Biaxial strain in its plane and the effective hole mass of PbI2 (single layer)

Calculations with r2SCAN in GPAW 26.7.0 are used to find the biaxial strain in its plane at which PbI2 (single layer) attains an effective hole mass of 1.23 mₑ, to within 0.01 mₑ. Calculations are available only at the settings -1, -0.5, 0, +0.5 and +1 %.

The first run, at 0 %, gives 1.27 mₑ. The result lies above the target. Since one run alone does not indicate the direction, a second run follows at -0.5 %, giving 1.23 mₑ. This is within the tolerance, and the search ends after two runs.